**Finding the strain along [0001] under uniaxial stress that gives Sc2AlGaS6 (R3) a target uniaxial stress**

The aim here is to find the strain along [0001] under uniaxial stress at which Sc2AlGaS6 (R3) has a uniaxial stress of 0.9 GPa, within 0.2 GPa, using PBEsol calculations in ABINIT. Only the settings -2, -1, +1 and +2 % are available for runs in this workflow.

A first calculation at -1 % returns -0.9 GPa.

Because more stretching needs more tensile stress and the current value is too low, the workflow selects +1 % as the next setting. It returns 0.9 GPa.

As this falls within the tolerance, the search is complete after two runs.